We determine the pressure at which the density of Cs2PbSe3 (C2/m) reaches 5.61 g/cm³, within 0.08 g/cm³, using PBEsol calculations in VASP. Calculations are available only at 0, 1.5, 3 and 6 GPa.

The calculation at 0 GPa, the starting point, gives 4.89 g/cm³. The value so far is too low. Since pressure raises the density, the next run used 3 GPa, which gave 5.96 g/cm³.

From the last two runs, a linear estimate puts the target at about 2.0 GPa. The closest available setting is 1.5 GPa, which gives 5.63 g/cm³. The result meets the target of 5.61 g/cm³ within the tolerance, ending the search after three runs.